For CsSnBr3 (cubic perovskite), the biaxial strain in the (110) plane is changed until the volume per atom is 39.78 Å³, within 0.04 Å³. All runs are done with r2SCAN in VASP 6.6.1. Only the values -1, -0.5, 0, +0.5 and +1 % can be sampled in the calculations.

We start at 0 %. The result is 39.87 Å³. The value is too high at this point. We moved to −0.5 %, since stretching a crystal usually gives it more volume. The new value is 39.65 Å³. None of the available settings fits. The target of 39.78 Å³ lies between the results of the neighbouring settings −0.5 % and 0 %. Neither is close enough. The best is 0 %, which gives 39.87 Å³. By a straight line, the target would be reached at about −0.20 %.